We ask at which pressure the volume per atom of Ni7IrSi8 (Cm) reaches 11.97 Å³, within 0.02 Å³. PBEsol calculations in GPAW answer this. Calculations are available only at 0, 2, 4 and 6 GPa.

The search begins at 6 GPa, with a result of 11.85 Å³. The value so far is too low. Since pressure lowers the volume per atom, the next run uses 2 GPa. It gives 12.08 Å³. The last two runs suggest, by a straight line, about 3.9 GPa. The closest setting we can use is 4 GPa. It yields 11.97 Å³. The tolerance is met, and the search ends here.